## Which of the films with (010) faces has the ionisation energy we want?

Which of these 13 films with (010) faces has an ionisation energy of 5.786 eV, within 0.100 eV? We calculate the ionisation energy for one candidate at a time, using r2SCAN in VASP. Before these calculations, the crystal structures had been relaxed with a different method, PBE.

Each candidate's band gap is known from earlier calculations, as shown in this table:

| candidate | crystal structure | film | band gap (eV) |
|---|---|---|---|
| Li2CuO2(010) | Immm | 3.7 Å | 1.1 |
| TiVO4(010) | Cmmm | 6.6 Å | 0.4 |
| GeSe2(010) | Fdd2 | 10.1 Å | 1.4 |
| Al2O3(010) | Pnnm | 14.6 Å | 3.8 |
| BaSeS(010) | Cc | 4.9 Å | 2.0 |
| GaAlN2(010) | Cm | 7.9 Å | 2.5 |
| SnPb2SeS2(010) | Cm | 6.4 Å | 0.7 |
| SiGe2Sn3C6(010) | Cm | 15.3 Å | 0.6 |
| ZrTiO4(010) | P2_12_12 | 7.7 Å | 3.0 |
| GaIn5As6(010) | Cm | 13.0 Å | 0.8 |
| SnS(010) | Pnma | 6.0 Å | 1.0 |
| CuAsS(010) | Pnma | 5.7 Å | 1.1 |
| HfSn3O8(010) | Cmmm | 6.9 Å | 2.1 |

Earlier results tell us something useful about films with (010) faces: when the band gap is larger, the ionisation energy is mostly higher as well. This guides which candidate we pick.

The first candidate is GaAlN2(010), which gives 5.951 eV.

That is too high, so next we try a crystal with a smaller band gap: HfSn3O8(010), whose band gap is 2.1 eV. It gives 7.996 eV.

The result for HfSn3O8(010) moved away from the target, against the rule of thumb. So the band gap does not decide everything here, and we carry on with the search. We are above the target, which points to a smaller band gap. The next candidate is TiVO4(010), with a band gap of 0.4 eV, and it gives 5.748 eV.

We have found our crystal, so the search is finished.